# Finding a wanted change in volume per atom among calcium-doped crystals

I sought, among 9 calcium-doped crystals, a crystal with a change in volume per atom of 2.719 % within 0.200 %. The change in volume per atom was computed with PET-OMat-S in UPET, one candidate at a time.

I begin with the distance to the site's neighbours of the candidates, known from earlier calculations and given in the table below.

\begin{tabular}{lrrr}
\hline
candidate & crystal structure & defect & mean distance to neighbours (Å) \\
\hline
Y2Ge2O7 & C2/m & Ca-doped, cell of 33 atoms & 2.43 \\
BaAuAs & P6\_3/mmc & Ca-doped, cell of 24 atoms & 3.43 \\
Sr3V2O8 & R-3m & Ca-doped, cell of 52 atoms & 2.50 \\
BaSrPt2As2 & P-3m1 & Ca-doped, cell of 24 atoms & 3.41 \\
Ba2LaRuO6 & R-3 & Ca-doped, cell of 40 atoms & 2.33 \\
LaMg3 & Fm-3m & Ca-doped, cell of 32 atoms & 3.19 \\
ScIn3O6 & R3 & Ca-doped, cell of 40 atoms & 2.32 \\
GaN & wurtzite & Ca-doped, cell of 36 atoms & 2.25 \\
Sc5GaN6 & P4/mmm & Ca-doped, cell of 48 atoms & 2.36 \\
\hline
\end{tabular}

For calcium-doped crystals, previous results indicate that the change in volume per atom is mostly smaller when the distance to the site's neighbours is larger. This tells me which candidate to take next.

The first candidate is Ca-doped Ba2LaRuO6, with a change in volume per atom of -1.605 %. This is too low, so I turned to a crystal with a smaller distance to the site's neighbours: Ca-doped GaN, whose distance to the site's neighbours is 2.25 Å. It gives 2.793 %. I stop here, since this crystal meets the target of 2.719 %.